Screening crystals of four elements for a wanted minimum direct gap

We have 10 crystals of four elements and want the one whose minimum direct gap is 1.087 eV, within 0.060 eV. Each candidate gets its own RPBE calculation in GPAW, one after another. The geometries used here come from an earlier relaxation with PBE.

We already know the mean atomic mass of all the candidates:

```
candidate           mean atomic mass (u)
Si5GeSnC5 (R3)                      32.7
Cs3KAg2Bi2 (Pm)                    133.9
HfTi2Pb3O9 (Pmm2)                   69.3
NbAu3Se3S (R3m)                    119.1
Mg2HfTiO6 (Pmm2)                    37.1
Al2In4AsP5 (Pm)                     61.9
Ga3SbAsP (Imm2)                     72.8
TaNb2VO10 (Pm)                      41.3
TiSnPb2O6 (Amm2)                    67.7
Ca2ZrTiO6 (P4/mmm)                  31.5
```

For crystals of four elements, earlier results show that the mean atomic mass and the minimum direct gap mostly move in opposite directions, with a higher mean atomic mass going along with a smaller minimum direct gap, and that guides the search. The first candidate is Cs3KAg2Bi2, with a minimum direct gap of 0.858 eV. Since that is too low, NbAu3Se3S, with a lower mean atomic mass of 119.1 u, is next. Result: 1.104 eV. That matches the target of 1.087 eV, so this is the crystal the search was after.